On the biaxial strain in the (001) plane at which ZnSe (zinc blende) attains a set mean nearest-neighbour distance

For ZnSe (zinc blende), the biaxial strain in the (001) plane is varied until the mean nearest-neighbour distance equals 2.4524 Å within 0.0007 Å. All runs use PBEsol in Quantum ESPRESSO. The available settings are limited to 0, +0.75, +1.5 and +2.25 %.

A first run at 0 % gives 2.4378 Å.
So far the result is too low. It is known that stretching a crystal usually moves its atoms apart. The next setting was therefore +0.75 %, which gave 2.4427 Å.
The last two runs, joined by a straight line, point to about +2.23 %. At +2.25 %, the nearest available, 2.4526 Å is obtained.
This result lies within the tolerance, so no further runs are needed. Total: three runs.